Selecting the biaxial strain in the (0001) plane for a given density in ZnBeO2 (P3m1)

For ZnBeO2 (P3m1), the biaxial strain in the (0001) plane is to be found at which the density equals 4.72 g/cm³ within 0.01 g/cm³. To this end, a series of calculations is performed in UPET 0.3.1 with PET-MAD-S 1.6. Runs were possible at -1.5, -0.75, 0, +0.75 and +1.5 % only, and the discussion below is confined to these settings.

Beginning at 0 %, the first run returns 4.78 g/cm³.

At +0.75 %, the calculation gives 4.72 g/cm³. This setting was selected because the preceding value was too high and because stretching a crystal usually lowers its density.

As this value is within the tolerance of the target, the search is concluded, having required two runs in total.